The question addressed here is at which pressure the volume per atom of K2GaBO4 (F-43m) comes to 12.75 Å³ within 0.04 Å³. Calculations with r2SCAN in the unnamed plane-wave code provide the answer. Calculations are available only at the settings 0, 2.5, 5 and 7.5 GPa.

The search begins at 2.5 GPa, where the result is 13.17 Å³. Physical reasoning fixes the next step. The present value is too high, and pressure lowers the volume per atom, so the search continues with 7.5 GPa, giving 12.72 Å³. This value lies within the tolerance of the target, so the search stops here.